## Screening crystals of 5 elements by effective electron mass

The aim is to find, among 15 crystals of 5 elements, a crystal whose effective electron mass is 0.19 mₑ within 0.02 mₑ. We calculate one candidate after another, using SCAN in VASP. We took the crystal structures as relaxed beforehand with PBE. From earlier calculations, the band gap of each candidate is already known, and the table below lists these values.

```
candidate       structure  band gap (eV)
Sc2GaInCd2O8         C2/m          2.220
Al5GaIn6As2P10         P1          1.458
RbSrLaTeO6          F-43m          3.494
Hf2TiSnPb4O12        Imm2          2.698
Al2In2CdHgO8           Pm          0.820
RbSrLaMoO6          F-43m          2.210
Cs2SnPbBr3Cl3          Pm          1.663
AlGa2In3AsP5           P1          1.036
ScAlGaInO6             Cm          3.056
AlGaCd3SnO8            Cm          0.992
Sr4Zr2SnPbO12        P4/m          2.124
Y3Sc2Al6InN12        P31m          2.391
Y3ScAl6In2N12        P31m          2.205
ScAlGa2In2N6           Cm          1.497
ScAl2GaIn2N6           Cm          1.771
```

For crystals of 5 elements, earlier results suggest that the effective electron mass is mostly larger where the band gap is larger. We let this guide the search.

Our first choice is Y3ScAl6In2N12. Its effective electron mass is 0.27 mₑ.

That is too high, so next comes a crystal with a smaller band gap: ScAl2GaIn2N6, whose band gap is 1.771 eV. It gives 0.22 mₑ.

A linear estimate from the last two results places the target near a band gap of 1.511 eV. The closest remaining candidate is ScAlGa2In2N6, at 1.497 eV, which gives 0.18 mₑ.

With this result inside the tolerance, the search has found its crystal after three runs.